Among 9 crystals with the rock-salt structure, we look for a refractive index of 2.214, within 0.030. Calculations with PBEsol in Quantum ESPRESSO 7.5 test the candidates one after another. Earlier calculations give the band gap of each candidate. The table lists them.

| candidate | band gap (eV) |
|---|---|
| KF | 6.190 |
| LiH | 2.732 |
| RbI | 3.793 |
| NaCl | 4.995 |
| KCl | 5.107 |
| SrSe | 2.037 |
| NaH | 3.605 |
| LiF | 9.140 |
| SrS | 2.295 |

A rule from earlier results applies to crystals with the rock-salt structure. Those with a larger band gap mostly have a lower refractive index. So the band gap guides the choice.

Candidate one is LiF. Its calculated refractive index is 1.443.

That is too low. So a crystal with a smaller band gap comes next: RbI, whose band gap is 3.793 eV. It gives 1.694.

Below target, so the search turns to a smaller band gap. SrSe has 2.037 eV and gives 2.324.

Linear estimate: band gap near 2.344 eV. Of the remaining crystals, SrS is closest (2.295 eV). The calculation gives 2.202.

That is close enough to 2.214. The search ends after four runs.